Finding the biaxial strain in the (100) plane that gives ScTaO4 (Cmmm) a chosen density

For ScTaO4 (Cmmm), I searched for the biaxial strain in the (100) plane that gives a density of 6.926 g/cm³ within 0.020 g/cm³, using calculations with PBEsol in Quantum ESPRESSO. Runs were possible only at -3, -2, -1 and 0 %, so I had to choose from these values.

The first calculation was at 0 %, and the result was 6.807 g/cm³. The value so far was too low. Since stretching a crystal usually lowers its density, I moved to -1 %, which gave 6.920 g/cm³. The result is within the tolerance, which ended the search after two runs.